### Searching over the biaxial strain in the (0001) plane for a wanted mean nearest-neighbour distance of NbMo3S8 (P-6m2)

We vary the biaxial strain in the (0001) plane for NbMo3S8 (P-6m2). The goal is a mean nearest-neighbour distance of 2.3961 Å, within 0.0020 Å. The calculations use PBE+D3(BJ) in VASP 6.6.1. Only a fixed set of settings is available. These are -3, -1.5, 0, +1.5 and +3 %.

The first run is at +3 %. It gives 2.4374 Å. The last result was too high. The next step follows from the fact that stretching a crystal usually moves its atoms apart. We therefore try +1.5 %. The run gives 2.4256 Å. The last change helped, but not enough. We go on to 0 %, which gives 2.4149 Å. A straight line through the last two runs reaches the target at about -2.6 %. The nearest available setting is -3 %. It gives 2.3954 Å. This result matches 2.3961 Å within the tolerance. So the search is complete.

The table below lists all runs described above, in the order in which they were made.

| strain (%) | mean nearest-neighbour distance (Å) |
|---|---|
| 3 | 2.4374 |
| 1.5 | 2.4256 |
| 0 | 2.4149 |
| -3 | 2.3954 |